This search goes through 13 crystals of three elements to find a mean nearest-neighbour distance of 2.6568 Å within 0.0300 Å. The calculations use SevenNet-l3i5+D3(BJ) in SevenNet, one candidate at a time. The mean atomic mass is available for all candidates and appears in the following table.

```
candidate     structure  mean atomic mass (u)
InCuBr4            C2/m                  83.0
ScAlO3              R32                  24.0
ZnSnO2             P4mm                  54.0
AlInO3              R3m                  38.0
GdY2N3            P-3m1                  62.8
CuScO2             R-3m                  35.1
KAuO2            P2_1/c                  67.0
GaAlAs2             R3m                  61.6
AlInO3              R3c                  38.0
GeSnO4           P2_1/c                  42.6
NbRhSn     half-Heusler                 104.8
WSnS4             P-6m2                  71.8
SiGeO4            F-43m                  27.5
```

For crystals of three elements, earlier results link the mean atomic mass to the mean nearest-neighbour distance. Those with a higher mean atomic mass mostly have a larger mean nearest-neighbour distance. The search makes use of this trend. For GdY2N3, the first candidate, the mean nearest-neighbour distance is 2.4485 Å. The result is below the target. A higher mean atomic mass is chosen next: InCuBr4, with 83.0 u, which gives 2.6568 Å. The crystal therefore meets the target. No further candidates were examined.